At which number of layers does Ga2TeSe (R3m) reach a minimum direct gap of 1.0 eV, within 0.1 eV? We answer this with rSCAN calculations in GPAW 26.7.0. All crystal structures used here come from an earlier relaxation with r2SCAN+D3(BJ). Only the settings 1, 2, 3 and 4 layers are available for runs.

Starting at 4 layers, the calculation yields 0.7 eV. Because the first run already sat at one end of the range and came out too low, the search can only move to one side. With 2 layers, the result is 1.4 eV. The target lies between the results at 2 layers and 4 layers, so the next run is at 3 layers. It gives 1.0 eV. This lies within the tolerance of the target, so the search ends after three runs.